**Progress on adjusting share of O replaced by N to bring the density of states near the Fermi level of RuWO5 (Amm2) to a target value**

We want to find the share of O replaced by N at which the density of states near the Fermi level of RuWO5 (Amm2) comes to 0.42 states/eV per atom, to within 0.01 states/eV per atom, using PBEsol calculations in GPAW 26.7.0. Only the settings 0, 5, 10 and 20 % are available for runs.

The search begins at 10 %, with a result of 0.30 states/eV per atom. This is too low. A single run says nothing about which way the value moves, so we tried 5 % as well and got 0.29 states/eV per atom.

The value moved the wrong way, so the next setting is 20 %, on the other side, with a result of 0.42 states/eV per atom. This result is inside the tolerance, so the search is complete.